**NiO2 (single layer): finding the biaxial strain in its plane that gives the wanted minimum direct gap**

The task: find the biaxial strain in its plane at which NiO2 (single layer) has a minimum direct gap of 1.545 eV, within 0.007 eV. We use PBEsol in GPAW 26.7.0 for each run. Keep the available settings in mind. They are -1.5, 0, +1.5 and +3 %, and nothing in between.

At 0 %, the first run gives 1.500 eV. Too low. We do not yet know which way the setting should move. A second run at +1.5 % gives 1.455 eV. The linear estimate from the last two runs is about -1.5 %. The nearest setting is -1.5 %. There we get 1.546 eV. This is close enough to the target of 1.545 eV, and we stop after three runs.